### Biaxial strain in the (100) plane needed for a target minimum direct gap in CuBSe2 (I-42d)

Target: a minimum direct gap of 2.47 eV for CuBSe2 (I-42d), within 0.02 eV. Setting varied: biaxial strain in the (100) plane. Method: HISS+SOC in the unnamed code. Values are available at -4.5, -3, -1.5 and 0 %. Other settings have no entries.

The first run, at 0 %, gives 2.71 eV.

The first run used a setting at one end of the range. Its result was too high. Only settings on one side are left. The next run uses -3 % and gives 2.47 eV.

The target is met within the tolerance. The search ends after two runs.